## Matching a target lattice parameter c in NbN (I4_1md) by varying the share of N replaced by Ge

The share of N replaced by Ge is sought at which the lattice parameter c of NbN (I4_1md) reaches 11.11 Å, within 0.04 Å. This is answered by calculations with PET-OMat-S in UPET. Only the settings 0, 5.56, 10 and 25 % are available for runs.

The first run is made at 5.56 %. It gives 10.50 Å. Too low a value is obtained. One run does not show the direction. A second run is therefore made at 0 %, with 10.39 Å. That step led away from the target. The next run is made at 25 %, giving 11.14 Å. This is within the tolerance, and the search ends.